At what pressure does the band gap of Zn3SeS2 (P6_3mc) reach 1.554 eV, within 0.020 eV? Calculations with PBEsol in VASP 6.6.1 answer this. Each run must use one of the listed settings. These are 0, 2, 4, 6 and 8 GPa.

First try: 8 GPa. This gives 1.903 eV. The first run used the setting at one end of the range. Its result was too high. Only settings on one side remain, so 6 GPa comes next. It gives 1.829 eV. The linear estimate from the last two runs is -1.4 GPa. Nearest to that is 0 GPa, which gives 1.557 eV. Close enough. The target of 1.554 eV is reached, and the search ends after three runs.